### Screening crystals of space group R3 that contain oxygen by minimum optical phonon frequency

Among 10 crystals of space group R3 that contain oxygen, we look for one with a minimum optical phonon frequency of 82.4 cm⁻¹ ± 4.0 cm⁻¹. Candidates are calculated one by one with rigid-ion Morse in LAMMPS. Each candidate's mean atomic mass, known in advance, is given below.

```
candidate  mean atomic mass (u)
ZrZn2GeO6                  39.1
ZrMn2GeO6                  37.0
MgZnGe2O6                  33.1
SrTiFe2O6                  34.3
MgZnSn2O6                  42.3
MgZnSi2O6                  24.2
Mg2SiGeO6                  24.5
AlCuSn2O6                  42.4
CrCuSn2O6                  44.9
ZrMn2SnO6                  41.6
```

Earlier results for crystals of space group R3 that contain oxygen show that those with a higher mean atomic mass mostly have a lower minimum optical phonon frequency. This guides the choice.

1. Mg2SiGeO6 is calculated first and gives 200.2 cm⁻¹.
2. Since the value is too high, the next candidate has a higher mean atomic mass: CrCuSn2O6, with 44.9 u. Result: 77.3 cm⁻¹.
3. The last two results give a linear estimate of about 44.1 u for the mean atomic mass. Among the rest, AlCuSn2O6 (42.4 u) is nearest. It gives 81.8 cm⁻¹.

This matches the target of 82.4 cm⁻¹, so this crystal is the one sought. The search ends after three runs.